**Al3Ga2As3P2 (Cm): biaxial strain in the (001) plane required for a specified volume per atom**

For Al3Ga2As3P2 (Cm), the biaxial strain in the (001) plane is varied until the volume per atom reaches 23.1 Å³ within 0.1 Å³. All runs use PET-OMat-S in UPET. Runs are available only at the following settings: 0, +1.2, +2.4 and +3.6 %.

A first calculation at +1.2 % gives 22.8 Å³. The current value is too low. Since stretching a crystal usually gives it more volume, the next run uses +3.6 %, which gives 23.4 Å³. From the last two runs, a linear estimate places the target at about +2.4 %. At +2.4 %, the nearest setting available, the result is 23.1 Å³. That lies within the tolerance, which ends the search.